# Screening of crystals that contain gallium for a wanted volume per atom

A volume per atom of 20.955 Å³, to within 0.600 Å³, is the aim of a search among 8 crystals that contain gallium. Candidates are calculated one at a time with SevenNet-l3i5 in SevenNet. The mean atomic mass of each candidate is already known and is listed below.

| candidate | mean atomic mass (u) |
|---|---|
| GaAlAs2 (Pmn2_1) | 62 |
| Ga5Sb4As (R3m) | 91 |
| Ga2Sb2P3Cl3 (Pmm2) | 58 |
| Ti2GaC (P6_3/mmc) | 44 |
| YGaPt (P-62m) | 118 |
| GaInSbAs (P3m1) | 95 |
| Al2GaAsP2 (Imm2) | 43 |
| LaScGa2O6 (I-42m) | 42 |

Earlier results for crystals that contain gallium show that a higher mean atomic mass mostly goes with a larger volume per atom. This is used to guide the choice. For Ga5Sb4As, taken first, the volume per atom is found to be 28.073 Å³. Since the target has been exceeded, Ga2Sb2P3Cl3 is chosen for its lower mean atomic mass of 58 u, and it gives 24.031 Å³. The value lies above the target. The next candidate, Ti2GaC, has a lower mean atomic mass (44 u) and yields 13.773 Å³. No crystal was found. To reach 20.955 Å³, a mean atomic mass between 44 u and 58 u would be required according to the results and the search rule, and no untried candidate has one. The value for Ga2Sb2P3Cl3, 24.031 Å³, came closest.